Target band gap for MoS2 (R3m): a search over number of layers

I search for the number of layers that brings the band gap of MoS2 (R3m) to 0.7 eV ± 0.1 eV, calculating with PBEsol in FLEUR. All calculations start from structures relaxed with PBE+D3(BJ). I can run calculations only at the following settings: 1, 2, 3 and 5 layers.

I start at 3 layers and obtain 0.9 eV. That is too high, and one run does not show which way to go, so I try 2 layers. It gives 1.2 eV. The last step went the wrong way, so I try 5 layers, on the other side. It gives 0.7 eV. This meets the target within the tolerance, which ends the search after three runs.

Below are the runs described above, listed from first to last.

\begin{tabular}{lr}
\hline
layers & band gap (eV) \\
\hline
3 & 0.9 \\
2 & 1.2 \\
5 & 0.7 \\
\hline
\end{tabular}